# A search among bismuth-doped crystals for a chosen change in volume per atom

I searched 9 bismuth-doped crystals for a change in volume per atom of 2.198 %, allowing 0.200 %. The calculations were made with MACE-MPA-0 in MACE, one candidate after another.

From earlier calculations, the distance to the site's neighbours of every candidate is already known. The values are as follows.

| candidate | crystal structure | defect | mean distance to neighbours (Å) |
|---|---|---|---|
| Mg3Zn2CdO6 | P3m1 | Bi-doped, cell of 36 atoms | 2.33 |
| SrSnO3 | cubic perovskite | Bi-doped, cell of 40 atoms | 2.13 |
| CoCl2 | I-42d | Bi-doped, cell of 30 atoms | 2.64 |
| Nb4Co4Sn3Pb | P-43m | Bi-doped, cell of 24 atoms | 2.59 |
| SiGe3C4 | P-43m | Bi-doped, cell of 32 atoms | 2.25 |
| Si2GeO6 | C2 | Bi-doped, cell of 36 atoms | 2.14 |
| Al2CuAsSe2 | I-4m2 | Bi-doped, cell of 30 atoms | 2.68 |
| Mg2TeS | Cm | Bi-doped, +2.4% biaxial strain in the (11-20) plane, cell of 32 atoms | 2.80 |
| Si3Ge5Sn2 | R3m | Bi-doped, cell of 30 atoms | 2.71 |

In earlier results for bismuth-doped crystals, the distances to the site's neighbours and changes in volume per atom mostly move in opposite directions, a larger distance to the site's neighbours going with a smaller change in volume per atom. I used this when choosing among the candidates. I began with Bi-doped CoCl2, whose change in volume per atom came out as 3.912 %. That is too high, so I took a crystal with a larger distance to the site's neighbours next: Bi-doped Mg2TeS, with a distance to the site's neighbours of 2.80 Å. It gave -0.021 %. A straight line through the last two results puts the target at a distance to the site's neighbours of about 2.71 Å. Of the candidates left, Bi-doped Si3Ge5Sn2 comes nearest, at 2.71 Å, and it gave 0.643 %. Since this falls short of the target, I turned to a crystal with a smaller distance to the site's neighbours, namely Bi-doped Al2CuAsSe2 (2.68 Å), and obtained 2.329 %. This is the crystal sought. The search took four runs in total.